A minimum direct gap of 3.940 eV, to within 0.100 eV, is sought among 9 crystals that contain selenium. One candidate at a time is calculated with rev-vdW-DF2 in VASP 6.6.1. The geometries used here had been relaxed with PBEsol. Known values of the mean atomic mass are given for all candidates in the following table.

\begin{tabular}{lr}
\hline
candidate & mean atomic mass (u) \\
\hline
Li2H6SeSO10 (P1) & 14.5 \\
Ge4Sn2Te3Se3 (Cm) & 95.6 \\
Na2H6SeSO10 (P1) & 16.2 \\
Ge3TeSeS (Cm) & 76.1 \\
Pb2SeS (R-3m) & 131.4 \\
Li2HgSnSe3S (Cm) & 75.3 \\
ZnPbSe2 (R3m) & 107.6 \\
Ge2Bi2Te4Se (Cm) & 128.1 \\
TeSe5 (C2) & 87.1 \\
\hline
\end{tabular}

For crystals that contain selenium, a smaller minimum direct gap has mostly been found together with a higher mean atomic mass in earlier results, and candidates are chosen on this basis. For ZnPbSe2, the first candidate, a minimum direct gap of 1.353 eV is calculated. The value falls short of the target. Next, Na2H6SeSO10 is chosen for its lower mean atomic mass (16.2 u), and 4.003 eV is obtained. The search is ended here, since this crystal is the one sought. It was found after two runs.